The task is to find the biaxial strain in the (100) plane at which GaAl3As4 (Amm2) has a minimum optical phonon frequency of 40.0 cm⁻¹. A result within 0.7 cm⁻¹ counts. We use GFN1-xTB in tblite. Keep in mind that we cannot pick any setting we like. Runs exist for -2.4, -1.2, 0, +1.2 and +2.4 % and nothing else.

Our starting point is -1.2 %. There the value is 35.2 cm⁻¹. Too low. We need a second point to see which way the value moves. At -2.4 % it is 29.1 cm⁻¹. From a straight line through the last two results, we expect the target near -0.3 %. The nearest setting on offer is 0 %. There we get 40.4 cm⁻¹. That is within the tolerance, so the search ends.